# Control of the share of Zn replaced by Mg to set the volume per atom of ZnO (zinc blende)

For ZnO (zinc blende), the share of Zn replaced by Mg required for a volume per atom of 11.432 Å³ within 0.003 Å³ is located by successive LDA runs in VASP. Calculations are available only at the following settings: 0, 25, 50, 75 and 100 %.

An initial run at 75 % gives 11.503 Å³. This is above the target. A second run at 25 % establishes the direction and gives 11.433 Å³. With this result inside the tolerance, the search concludes after two runs.